For CdS (zinc blende), I searched for the biaxial strain in the (001) plane that sets its density to 4.789 g/cm³, within 0.010 g/cm³, using Stillinger-Weber in LAMMPS. I could only run the calculations at -1.2, 0, +1.2 and +2.4 %, so the answer has to come from those settings.

The first calculation, at +2.4 %, comes out at 4.686 g/cm³.

So far the value was too low. It is well established that stretching a crystal usually lowers its density, so the next setting to try was 0 %, and it gave 4.830 g/cm³.

Drawing a straight line through the last two results, I expect the target near +0.7 %. I ran the closest available setting, +1.2 %, and got 4.756 g/cm³.

So the target of 4.789 g/cm³ cannot be hit with the settings on offer. It lies between the results for the neighbours 0 % and +1.2 %, neither within the tolerance. The best of the two is +1.2 %, with 4.756 g/cm³. If the value changed in a straight line between them, it would reach the target at about +0.7 %.

Here is the full record of those runs, in the order they were made.

```
strain (%)  density (g/cm³)
2.4                   4.686
0                     4.830
1.2                   4.756
```